There are 16 sheets that contain hafnium to choose from. We want one with a band gap of 0.72 eV, give or take 0.04 eV. Each candidate is calculated in turn with rev-vdW-DF2 in Quantum ESPRESSO 7.5.

For each candidate, the mean nearest-neighbour distance comes from earlier calculations. They are listed here.

| candidate | form | mean nearest-neighbour distance (Å) |
|---|---|---|
| Zr2Hf3S10 | single layer | 2.552 |
| ZrHf4S10 | 2 layers | 2.546 |
| Hf3Te2Se2S2 | 2 layers | 2.651 |
| ZrHf3Se8 | 2 layers | 2.679 |
| HfSeS | single layer | 2.588 |
| Hf3Se5S | single layer | 2.619 |
| ZrHfSe3S | 2 layers | 2.618 |
| Hf3TiS8 | single layer | 2.490 |
| HfWSe4 | 2 layers | 2.583 |
| ZrHfTe2Se2 | 2 layers | 2.749 |
| HfSnTe2Se2 | single layer | 2.744 |
| HfS2 | 2 layers | 2.569 |
| HfTiTe2Se2 | single layer | 2.658 |
| HfTe2 | single layer | 2.884 |
| HfTeSe | 2 layers | 2.741 |
| ZrHfS4 | single layer | 2.551 |

Among sheets that contain hafnium, a larger mean nearest-neighbour distance mostly goes with a smaller band gap, according to earlier results. The search uses this to pick the next candidate. The first candidate is Hf3TiS8. Its band gap comes out at 0.77 eV. To bring the value down, we need a larger mean nearest-neighbour distance. ZrHf4S10 has 2.546 Å and gives 1.08 eV. The result for ZrHf4S10 moved away from the target, against the rule of thumb. So the mean nearest-neighbour distance is not all that counts. The search goes on. To bring the value down, we need a larger mean nearest-neighbour distance. Hf3Se5S has 2.619 Å and gives 0.71 eV. So the search has found its crystal. It took three runs.